Biaxial strain in the (0001) plane and the in-plane stress of Mg2ZnCd4S7 (R-3m)

The runs below seek the biaxial strain in the (0001) plane at which Mg2ZnCd4S7 (R-3m) has an in-plane stress of -1.63 GPa, within 0.30 GPa. All of them were carried out with PET-OMAD-S in UPET 0.3.1. Calculations in this data set can be run only at -2, -1, +1 and +2 %, and no intermediate settings are available.

The initial run is made at +2 % and gives 2.66 GPa.
The result up to here was too high. Given that more stretching needs more tensile stress, the appropriate next setting was -1 %, and it gave -1.43 GPa.
This meets the target of -1.63 GPa within the tolerance, and the search stopped after two runs in total.